This search varies the strain along [010] under uniaxial stress for W4Mo3 (Fmm2). The target is a uniaxial stress of 5.3 GPa, give or take 0.6 GPa. The calculations use PET-MAD-S 1.6 in UPET 0.3.1. The settings available for runs are -2, -1, +1 and +2 %, and no others.

At −1 %, the first run yields −2.9 GPa. The value so far is too low. We know that more stretching needs more tensile stress. This points to +2 % as the next setting. It gives 5.7 GPa. This falls within the tolerance of the target value, 5.3 GPa. The search ends after two runs. Exactly 5.3 GPa would fall at about +1.86 %, interpolated between the runs.